For AlS (P6_3/mmc), the pressure giving a band gap of 1.23 eV, to within 0.03 eV, was sought through a series of calculations with LDA in FLEUR. The crystal structures had been relaxed beforehand with HSE06+D3. Calculations could be carried out only at 0, 1.5, 3 and 6 GPa.

The run at 6 GPa came first and gave 1.04 eV. The value from the first run was too low, and that run had already used a setting at the limit of the range. This left settings on one side only. The run with 1.5 GPa gave 1.38 eV. From the last two runs, a linear estimate placed the target at roughly 3.5 GPa. The nearest setting available was 3 GPa, which gave 1.24 eV. The result lay within the tolerance around the target of 1.23 eV, so no further run was made.